The task is to bring the volume per atom of CeMg (CsCl type) to 28.02 Å³, within 0.01 Å³, by changing the strain along [001] under uniaxial stress. Each run is a PET-OMat-S calculation in UPET. The available settings are 0, +0.8, +1.6 and +2.4 %. Runs at any other setting are not possible.

The first run, at 0 %, gives 27.98 Å³. The last run gives a value that is too low. The next setting follows from the fact that stretching a crystal usually gives it more volume. It is +1.6 %, and it gives 28.06 Å³. A linear estimate puts the target at about +0.80 %. We choose the nearest setting, +0.8 %. The run gives 28.02 Å³. The result lies within the tolerance of the target value. We stop.